Using PBEsol in VASP 6.6.1, we looked for the strain along [0001] under uniaxial stress at which the maximum zone-centre phonon frequency without LO shift of SiC (P6_3mc) equals 919.70 cm⁻¹ to within 2.00 cm⁻¹. The settings open to us are -3, -2, -1 and 0 %, and no runs are possible in between.

The first run, at 0 %, gives 905.57 cm⁻¹.
Since the extreme setting we began with gave a value that was too low, the search could only proceed in one direction. Running −2 % next gave 934.94 cm⁻¹.
From a straight line through the previous two points, the target should lie at roughly −1.0 %. Running at the nearest setting, −1 %, gives 921.06 cm⁻¹.
That is close enough to the target of 919.70 cm⁻¹, and no further runs are needed.

Here is the full list of runs from this page, kept in the order we ran them.

| strain (%) | max. phonon at Γ, no LO shift (cm⁻¹) |
|---|---|
| 0 | 905.57 |
| −2 | 934.94 |
| −1 | 921.06 |